Which of the crystals of space group Cm meets the density requirement

Which of 11 crystals of space group Cm has a density of 5.47 g/cm³, within 0.09 g/cm³? To answer this, the density is calculated with MACE-MPA-0+D3(BJ) in MACE 0.3.16 for one candidate after another.

The table below lists the mean atomic mass of each candidate, which is already known.

| candidate | mean atomic mass (u) |
|---|---|
| TaNb3N4O4 | 48 |
| Zn5CdSe2S4 | 60 |
| PtSiTeSe2S | 90 |
| In6Te2Se3S | 101 |
| Ba2CuAgO3 | 71 |
| Al3Ga2InP6 | 43 |
| Mg2Cd6TeSe4S3 | 79 |
| Ga5InP6 | 54 |
| ScAl3O6 | 22 |
| Al3Ga2InAs5P | 62 |
| AlGaIn2Se6 | 80 |

In earlier results for crystals of space group Cm, the mean atomic mass and the density mostly rise together, so that a higher mean atomic mass tends to mean a higher density. The candidates are picked with this in mind.

The first candidate is Ba2CuAgO3, and its density comes out at 5.28 g/cm³. Since the value is too low, the next choice is Mg2Cd6TeSe4S3, with a higher mean atomic mass of 79 u. The result is 4.77 g/cm³. Against expectation, Mg2Cd6TeSe4S3 lies further from the target. The mean atomic mass alone does not decide the outcome, so the search goes on. Since the value is too low, the next choice is PtSiTeSe2S, with a higher mean atomic mass of 90 u. The result is 6.96 g/cm³. From the last two results, a straight line reaches the target at a mean atomic mass of roughly 83 u. The remaining candidate closest to this is AlGaIn2Se6, at 80 u, and it gives 5.48 g/cm³. This is the crystal the search was looking for.